For GaN (wurtzite), runs with LDA in Elk 10.4.9 search for the biaxial strain in the (11-20) plane that brings the band gap to 1.811 eV, within 0.020 eV. Prior to these calculations, PBEsol was used to relax the structures. Sampling is restricted to 0, +0.8, +1.6 and +2.4 %, with nothing in between.

The search begins at +1.6 %, with a result of 1.663 eV.
With the value below target and no direction yet known, a run at +2.4 % follows and yields 1.517 eV.
Following a straight line through the last two runs leads to about +0.79 %. At +0.8 %, nearest to that, the result is 1.805 eV.
This falls within the tolerance, so the search for 1.811 eV ends with three runs.